Using PBEsol in VASP, we search for the pressure at which the volume per atom of VAlO4 (P-42_1m) equals 9.06 Å³ within 0.03 Å³. You can only run the calculation at the following settings: 0, 4, 8, 12 and 16 GPa.

Starting at 8 GPa, we obtain 9.16 Å³.

We move to 12 GPa, since the value so far is too high and pressure lowers the volume per atom. This run gives 8.99 Å³. So 8 GPa and 12 GPa bracket the target of 9.06 Å³, yet neither result is close enough. The nearer one is 12 GPa, giving 8.99 Å³. If we draw a straight line between the two results, it reaches the target at roughly 10.4 GPa.